A search by formation energy among crystals of space group P3m1

We search 15 crystals of space group P3m1 for a formation energy of -0.28 eV/atom, within 0.05 eV/atom. The calculations use PBE+D3(BJ) in GPAW 26.7.0. One candidate is done at a time. Candidates and their known mean atomic mass:

```
candidate   mean atomic mass (u)
GaIn2As2N                  77.20
SnBiBr                    135.86
W3MoTe2Se6                114.71
ReWTe2S2                  114.89
Sn3Te2S4                   82.17
AlBiS3                     66.43
Ti2TeSe2S                  68.89
TaNb3Se8                   90.95
Mo2Se3S                    76.81
Zr2HfTaS8                  66.53
TaBi2Se3                  139.30
ZrNb4TeSe9                 86.75
Ti3V2Se8S2                 62.76
W3SnTe4S4                 109.07
Hf4Se3S5                   92.60
```

In crystals of space group P3m1, the formation energy is mostly higher where the mean atomic mass is higher. Earlier results show this, and we use it to choose.

1. The search begins with Ti3V2Se8S2, whose formation energy is -1.00 eV/atom.
2. Since the result is too low, the next candidate has a higher mean atomic mass. This is Hf4Se3S5, with 92.60 u. Its result: -1.56 eV/atom.
3. For Hf4Se3S5 the value went the wrong way. The rule of thumb failed here. The mean atomic mass is not the only factor. The search continues. Since the result is too low, the next candidate has a higher mean atomic mass. This is TaBi2Se3, with 139.30 u. Its result: -0.26 eV/atom.

This crystal matches the target -0.28 eV/atom. The search stops after three runs.